For Sr2HfTiO6 (P4/mmm), we look for the biaxial strain in the (001) plane that brings the mean nearest-neighbour distance to 2.1206 Å, allowing a tolerance of 0.0020 Å. Each run is a calculation with PET-MAD-S 1.6 in UPET. We should keep in mind that runs can only be made at the following settings: -2.4, -1.6, -0.8 and 0 %.

The first calculation is done at 0 %. It gives 2.1433 Å. The value so far is too high. Since stretching a crystal usually moves its atoms apart, the next setting should lie on the side this indicates, and so we take −0.8 %, which gives 2.1326 Å. The straight line through the two most recent results crosses the target close to −1.70 %. So we run at −1.6 %, the nearest setting, and get 2.1218 Å. With this the target of 2.1206 Å is reached within the tolerance, and the search ends after three runs.

It helps to have the runs side by side, so here they are in the order in which they were performed.

```
strain (%)  mean nearest-neighbour distance (Å)
0                                        2.1433
−0.8                                     2.1326
−1.6                                     2.1218
```